This search determines the strain along a shortest lattice vector under uniaxial stress that brings the electron affinity of As2Te3 (single layer) to 3.81 eV, within 0.01 eV. Calculations use PBE and are performed in PySCF. The crystal structures were relaxed beforehand with PBEsol. Runs are available only at the following settings: -1.5, -0.75, 0, +0.75 and +1.5 %.

Run 1, at 0 %: 3.98 eV. The value is too high, and the direction of change is not yet known. A second run at −0.75 % gives 3.89 eV. From a linear estimate the target lies at about −1.42 %. At −1.5 %, the nearest available setting, the value is 3.81 eV. This is within the tolerance, and the search ends.